Which of the crystals of space group P4/mmm reaches the wanted bulk modulus

The aim is to find, among 13 crystals of space group P4/mmm, a crystal whose bulk modulus is 148.57 GPa to within 7.00 GPa. The bulk modulus was computed with SevenNet-l3i5 in SevenNet, one candidate at a time. Earlier calculations give the volume per atom of every candidate. These values are collected in the table below.

```
candidate  volume per atom (Å³)
La6ZnSiC2                 27.64
Co7Ru                     11.16
Sr2ScNbO6                 13.79
NaTi2BiO6                 11.86
In2Pd                     22.24
Co2NiRu3                  12.07
LiCuI2                    25.10
Mg2ZrTiO6                 12.70
BaMnCu2                   19.77
Ba2TiNbO6                 13.78
NaYSi2O6                   9.30
GaAuTe2                   25.19
La2In8Co                  25.25
```

Among crystals of space group P4/mmm, a larger volume per atom mostly goes with a lower bulk modulus, according to earlier results. This guides which candidate to try next.

The first candidate is LiCuI2, whose bulk modulus comes out as 33.83 GPa.

Since the result is too low, we moved to a smaller volume per atom and calculated Ba2TiNbO6 (13.78 Å³), obtaining 156.07 GPa.

A linear estimate from the last two results places the target near a volume per atom of 14.47 Å³. The closest remaining candidate is Sr2ScNbO6, at 13.79 Å³, which gives 145.65 GPa.

This crystal is the one we were looking for, and the search ends here.